For Bi2TeSe2 (single layer), the aim is a film height of 7.079 Å, within 0.010 Å. The question is what biaxial strain in its plane gets there, and LDA calculations in GPAW 26.7.0 answer it. Here the choice is restricted: a run can be set up at -1.6, -0.8, 0, +0.8 and +1.6 %, but nowhere else.

To begin with, a calculation at 0 % yields 7.204 Å. Too high, then. To learn which way the value moves, a second calculation at -1.6 % follows, and it yields 7.332 Å. By a linear estimate from the last two runs, the target lies near +1.56 %. The run at +1.6 %, the nearest setting available, gives 7.076 Å. That meets the target: at +1.6 %, the value is 7.076 Å, after three runs in all.